# Pressure as a control on the lattice parameter a of YAl5N6 (P-3m1)

Using r2SCAN in GPAW, the pressure is varied until the lattice parameter a of YAl5N6 (P-3m1) lies within 0.0020 Å of 2.9383 Å. Only the settings 0, 4, 8 and 12 GPa were available for the runs.

A first run is made at 0 GPa and gives 2.9702 Å.

So far the result is too high, and because pressure usually shortens the lattice parameters, the search moves to 8 GPa. There the calculation gives 2.9382 Å.

Here the target of 2.9383 Å is met within the tolerance, after two runs in total.

Interpolation between the runs puts the setting for exactly 2.9383 Å at about 7.98 GPa.